## Which of the crystals that contain platinum has the wanted Fermi velocity?

Which of these 13 crystals that contain platinum has a Fermi velocity of 10.462 ×10⁵ m/s, within 0.300 ×10⁵ m/s? To answer that, the candidates were calculated one at a time with HSE06 in VASP. The table below gives the mean atomic mass of each candidate, which was known in advance.

| candidate | structure | mean atomic mass (u) |
|---|---|---|
| NbPt | CsCl type | 144 |
| PtRu | CsCl type | 148 |
| Al2Pt | antifluorite | 83 |
| Pt2Si | antifluorite | 139 |
| Li2AlPt | F-43m | 59 |
| PdPtSi | half-Heusler | 110 |
| TaPt | CsCl type | 188 |
| PtRhSi | half-Heusler | 109 |
| CoPtSi | half-Heusler | 94 |
| AlPt3 | Cu3Au type | 153 |
| TiPt | CsCl type | 121 |
| AuPt | CsCl type | 196 |
| PtIrSi | half-Heusler | 138 |

A helpful pattern from earlier work on crystals that contain platinum is that those with a higher mean atomic mass mostly have a lower Fermi velocity. We can use that to decide which candidate to try. I started with TiPt, which gives 5.425 ×10⁵ m/s. Since the value falls short, the next candidate is Li2AlPt, whose mean atomic mass of 59 u is lower. The result is 10.410 ×10⁵ m/s. This crystal is the answer, since its result is within the tolerance of the target.